### Search over biaxial strain in its plane for a target band gap in MoSeS (single layer)

This entry records the search for the biaxial strain in its plane at which the band gap of MoSeS (single layer) reaches 1.19 eV, within 0.05 eV. Each run is an LDA calculation performed in GPAW. The structural parameters on which these values rest were obtained in an earlier relaxation with r2SCAN. Calculations are available only at the following settings: 0, +1.5, +3 and +6 %.

The search begins at 0 %, where the result is 1.51 eV. At the extreme setting used first, the value was too high. This leaves only the settings on one side to be tried. The run at +3 % gives 0.92 eV.

The straight line defined by the last two runs meets the target at approximately +1.6 %. The next run is therefore made at +1.5 %, the nearest available setting, giving 1.20 eV. The deviation from the target is within the tolerance, and the search stops here.